The aim is to find the biaxial strain in the (111) plane giving ZnO (zinc blende) a density of 5.609 g/cm³, accurate to 0.005 g/cm³. Each run is a PBE calculation in ABINIT 10.8.3. Only the settings -1.5, -1, -0.5 and 0 % are available for runs.

At 0 %, the first value obtained is 5.508 g/cm³. So far the result is too low, and we know that stretching a crystal usually lowers its density. That points to -0.5 % as the next setting. It gives 5.541 g/cm³.

A straight line through the last two runs reaches the target at about -1.53 %. The nearest available setting is -1.5 %, which gives 5.609 g/cm³. The result lies within the tolerance, which ends the search after three runs.